The question here is which pressure brings the volume per atom of NiAuSi4 (P4/mmm) to 15.500 Å³, within 0.040 Å³. We answer it with PBE calculations in Quantum ESPRESSO 7.5. The possible settings are 0, 1.5, 3, 4.5 and 6 GPa. Runs at other values are not an option.

The search opens at 1.5 GPa, with a result of 15.645 Å³. The value so far is too high. Since pressure lowers the volume per atom, the next setting to try is 3 GPa, which gives 15.477 Å³. This is close enough to the target of 15.500 Å³, and the search stops. Interpolated between the runs, the precise point for 15.500 Å³ lies near 2.79 GPa.